## Searching among crystals of three elements for a target Sommerfeld coefficient

I searched 11 crystals of three elements for one with a Sommerfeld coefficient of 0.97 mJ/(K²·mol of atoms), allowing 0.05 mJ/(K²·mol of atoms) either way. The Sommerfeld coefficient of each candidate came from a separate PBEsol+DMFT calculation in w2dynamics. Before these calculations, the structures were relaxed with r2SCAN, which is a different method from the one used for the values here. The calculations assume a paramagnet at 600 K.

Previous calculations provide the quasiparticle mass enhancement of all candidates, as follows:

```
candidate              mass enhancement
TaWMo4 (Cmmm)                     1.061
InNiSn (I4/mmm)                   1.134
TiCuW (P4/nmm)                    1.080
Zr2RuN3 (P-3m1)                   1.020
CoPtSi (half-Heusler)             1.364
AlNiCu3 (Cm)                      1.666
Ti3AlN2 (P6_3/mmc)                1.180
Ti5Se2S2 (C2/m)                   1.259
CoNi2Pt12 (I4/m)                  1.853
Al3Ru3W2 (P-6m2)                  1.102
Ni3Sn2Sb (P6/mmm)                 1.219
```

Earlier results for crystals of three elements show that those with a larger quasiparticle mass enhancement mostly have a larger Sommerfeld coefficient. That gives a sensible way to choose which candidate to try.

For the first run I took Ti3AlN2, and the result is 1.73 mJ/(K²·mol of atoms).

The value is too high. Going to a smaller quasiparticle mass enhancement leads to TaWMo4 at 1.061, which gives 1.25 mJ/(K²·mol of atoms).

The result is above the target. I therefore moved to a crystal with a smaller quasiparticle mass enhancement, namely Zr2RuN3 (1.020), which gives 0.84 mJ/(K²·mol of atoms).

So the search ends here with no hit. It is worth seeing how that conclusion is reached. The results and the guiding rule together say the wanted crystal should have a quasiparticle mass enhancement between 1.020 and 1.061, and when I checked the candidates we had not run yet, none of them fell between those values. The closest result was Zr2RuN3's, at 0.84 mJ/(K²·mol of atoms).